# Search over biaxial strain in the (001) plane for the target band gap of InP (zinc blende)

The aim here is to find the biaxial strain in the (001) plane at which InP (zinc blende) has a band gap of 0.87 eV, to within 0.01 eV. The runs were done with r2SCAN+SOC in VASP 6.6.1. Be aware that the structures were not relaxed with the same method. The relaxation was done earlier with PBE. Calculations are available only at the following settings: -1, 0, +1 and +2 %.

A first calculation at 0 % yields 0.85 eV.

Too low so far, and one point is not enough to choose a direction. The second run, at +2 %, gives 0.64 eV.

That moved away from the target. Going the other way, to −1 %, gives 0.87 eV.

This is within the tolerance of the target, so the search stops here after three runs.